Finding the pressure at which Bi (R-3m) has a given elastic constant C33

Find the pressure for which the elastic constant C33 of Bi (R-3m) equals 59.1 GPa, within 1.0 GPa. The calculations use PBEsol and run in VASP 6.6.1. Only the following settings can be computed: 0, 1, 2 and 4 GPa.

We start at 4 GPa. The result is 70.5 GPa. The first run used a setting at one end of the range, and its value is too high. Only settings on one side remain. The next run uses 2 GPa. It gives 58.9 GPa.

The result lies within the tolerance. We are done after two runs. For exactly 59.1 GPa, interpolation between the runs gives about 2.03 GPa.